Find the share of Ni replaced by Pt that brings the mean nearest-neighbour distance of FeCoNi2 (P4mm) to 2.5083 Å within 0.0050 Å. Calculations use PBEsol in VASP. Calculations can only be run at the following settings: 0, 25, 50, 75 and 100 %.

At 100 % the result is 2.5424 Å. The first run, at the outermost setting, gave a value that is too high. With that, the search can only move in one direction. Next comes 50 %, with a result of 2.5100 Å. The result agrees with the target of 2.5083 Å within the tolerance, so no further runs are needed.